Films with (11-20) faces that contain silicon screened by electron affinity

Task: among 12 films with (11-20) faces that contain silicon, find one with an electron affinity of 3.264 eV, within 0.060 eV. The electron affinity is calculated one candidate at a time with LDA in VASP. Before these calculations, all structures had been relaxed with PBEsol.

Below, the band gap of each candidate, taken from earlier calculations.

| candidate | crystal structure | film | band gap (eV) |
|---|---|---|---|
| ZnSiCS(11-20) | R3m | 9.9 Å | 0.99 |
| TiSiC2(11-20) | P3m1 | 9.7 Å | 0.90 |
| Si3Ge2C(11-20) | P3m1 | 3.6 Å | 0.53 |
| ZrSiC2(11-20) | R3m | 9.9 Å | 0.75 |
| BaTlSiH(11-20) | P3m1 | 11.3 Å | 0.30 |
| Si(11-20) | P6_3/mmc | 5.7 Å, H-capped | 2.04 |
| SiGe2Sn(11-20) | R3m | 8.2 Å, H-capped | 0.95 |
| SiGe(11-20) | R-3m | 3.9 Å, H-capped | 2.04 |
| Si2GeSn(11-20) | P3m1 | 8.1 Å, H-capped | 1.27 |
| SnGeSiC(11-20) | P3m1 | 7.4 Å | 0.25 |
| SiGe2Pb(11-20) | P3m1 | 10.4 Å | 0.21 |
| HfSiC2(11-20) | R3m | 9.8 Å | 0.76 |

Among films with (11-20) faces that contain silicon, those with a larger band gap mostly have a smaller electron affinity, according to earlier results. The choice follows that. Starting with SiGe2Pb(11-20) gives 4.606 eV. Too high. A crystal with a larger band gap comes next: Si(11-20), at 2.04 eV. It gives 3.299 eV. This is the crystal that was looked for.